For GaP (R-3m), we look for the pressure at which the lattice parameter c comes to 19.09 Å within 0.03 Å. All runs use PBEsol and are done in CP2K. Runs can be done at 0, 4, 8 and 12 GPa, but not at any setting in between or beyond.

Our starting point is 8 GPa, which gives 18.60 Å.

Physics helps here: pressure usually shortens the lattice parameters. As the current value is too low, we move to 4 GPa. The result is 18.83 Å.

A straight line through the last two runs reaches the target at about −0.5 GPa. The nearest available setting is 0 GPa, which gives 19.11 Å.

That falls close enough to 19.09 Å, and the search is done.